## Finding the pressure at which BN (zinc blende) reaches a target lattice parameter a

This search varies the pressure for BN (zinc blende) until its lattice parameter a comes within 0.002 Å of 3.573 Å. Each run uses PET-OMat-S in UPET 0.3.1. Runs are possible only at 0, 4, 8 and 16 GPa.

The first try uses 0 GPa and yields 3.622 Å.

With the value too high, the search turns to 4 GPa, because pressure usually shortens the lattice parameters. The run gives 3.609 Å.

The last two runs, joined by a straight line, point to about 15.1 GPa. The next run, at 16 GPa, the nearest available setting, gives 3.574 Å.

That is within the tolerance. The search ends after three runs.